### Looking among crystals of two elements for one with a given Fermi velocity

Which of these 11 crystals of two elements has a Fermi velocity of 4.35 ×10⁵ m/s, give or take 0.30 ×10⁵ m/s? One candidate at a time, PBE calculations in SIESTA answer that.

For each candidate, the mean nearest-neighbour distance is available from earlier calculations:

| candidate | mean nearest-neighbour distance (Å) |
|---|---|
| YIn3 (Cu3Au type) | 3.29 |
| Al3Mo (Cu3Au type) | 2.79 |
| TiW (Cmmm) | 2.75 |
| GaPb (R-3m) | 3.27 |
| MoB (Cmcm) | 2.09 |
| BaN2 (I4/mmm) | 1.75 |
| GaBi (R-3m) | 3.29 |
| MnFe3 (C2/m) | 2.44 |
| AlIn (CsCl type) | 3.09 |
| TiAs (rock salt) | 2.61 |
| GaPt3 (Cu3Au type) | 2.79 |

The choice is guided by a trend seen in earlier results for crystals of two elements: a larger mean nearest-neighbour distance mostly goes with a higher Fermi velocity.

I began with MnFe3 and got a Fermi velocity of 2.73 ×10⁵ m/s.

The value falls short, so the choice falls on TiAs, which has a larger mean nearest-neighbour distance of 2.61 Å. It gives 4.17 ×10⁵ m/s.

It falls within the tolerance, so the crystal has been found.